Strain along [110] under uniaxial stress as a control parameter for the mean nearest-neighbour distance of FeBiSO2 (P4mm)

It is to be determined at which strain along [110] under uniaxial stress the mean nearest-neighbour distance of FeBiSO2 (P4mm) reaches 2.1627 Å, within 0.0010 Å. This is answered by calculations with PET-OMat-S in UPET. Calculations can be performed only at 0, +1.5, +3 and +4.5 %.

The search is started at 0 %, where 2.1553 Å is found.

The value obtained so far is too low. Since stretching a crystal usually moves its atoms apart, the next run is made with +3 %, which gives 2.1662 Å.

From a linear estimate based on the last two results, the target is expected near +2.0 %. The closest setting that can be used is +1.5 %, where 2.1605 Å is obtained.

Neither +1.5 % nor +3 % gives a result within the tolerance, although the target of 2.1627 Å lies between their results and no setting exists between them. The nearest result is 2.1605 Å, obtained for +1.5 %. By straight-line interpolation, the target would be reached at about +2.1 %.